Using the unnamed code with PBE, we search for the pressure at which Ba (bcc) reaches a shortest interatomic distance of 4.00 Å, within 0.04 Å. Calculations are available only at the following settings: 0, 0.3, 0.7, 1.5, 3, 5, 7.5 and 10 GPa.

Our starting point is 0 GPa, which gives 4.35 Å. The value so far is too high. Since pressure usually brings the atoms closer together, the next setting should lie on the side this indicates, so we try 3 GPa. It gives 4.00 Å. This is within the tolerance of the target, so the search ends here.